Tuning the volume per atom of Si3Ge3N8 (Pm) by biaxial strain in the (100) plane

We searched for the biaxial strain in the (100) plane that brought the volume per atom of Si3Ge3N8 (Pm) to 11.690 Å³, to within 0.040 Å³, using PBE calculations in GPAW 26.7.0. Only a fixed set of settings was available for the simulations: -2.4, -1.2, 0, +1.2 and +2.4 %.

A first calculation at 0 % yielded 11.754 Å³.

With the current value too high, the search drew on a basic fact: stretching a crystal usually gives it more volume. Following it, the next run was made at −2.4 % and gave 11.401 Å³.

Since −2.4 % and 0 % bracketed the target, −1.2 % was tried next and gave 11.575 Å³.

In the end the target of 11.690 Å³ was bracketed but not met. The results for the neighbouring settings −1.2 % and 0 % both fell outside the tolerance, with 0 % nearer at 11.754 Å³. Joining them with a straight line gave an estimate of about −0.4 % for the point where the target would be reached.

For reference, the runs appear below in the sequence in which they were performed.

```
strain (%)  volume per atom (Å³)
0                         11.754
−2.4                      11.401
−1.2                      11.575
```